**Which of the crystals of space group P4/mmm has the wanted band gap?**

Using Quantum ESPRESSO with PBE, we calculate the band gap of 11 crystals of space group P4/mmm one at a time until one comes within 0.100 eV of 1.302 eV. We used crystal structures relaxed earlier with r2SCAN. Each candidate's mean atomic mass is known in advance, as the following table shows.

```json
[
  {"candidate": "CsPbBrCl2", "mean atomic mass (u)": 98.18},
  {"candidate": "CsGeI2Br", "mean atomic mass (u)": 107.85},
  {"candidate": "BaCaZr2O6", "mean atomic mass (u)": 45.59},
  {"candidate": "BaNb2PbO6", "mean atomic mass (u)": 62.63},
  {"candidate": "CsPbI2Br", "mean atomic mass (u)": 134.76},
  {"candidate": "CaZr2PbO6", "mean atomic mass (u)": 52.57},
  {"candidate": "KLaSn2O6", "mean atomic mass (u)": 51.14},
  {"candidate": "KScHf2O6", "mean atomic mass (u)": 53.70},
  {"candidate": "K2PdF4", "mean atomic mass (u)": 37.23},
  {"candidate": "CsSnI2Br", "mean atomic mass (u)": 117.06},
  {"candidate": "La2ScAlO6", "mean atomic mass (u)": 44.58}
]
```

Looking at earlier results for crystals of space group P4/mmm, a higher mean atomic mass usually comes with a smaller band gap. The search makes use of this.

1. Our first calculation, for BaNb2PbO6, yields 0.000 eV.
2. Since the result is below the target, the next candidate should have a lower mean atomic mass. We pick K2PdF4 (37.23 u), which gives 1.321 eV.

That settles it: this is the crystal the search set out to find.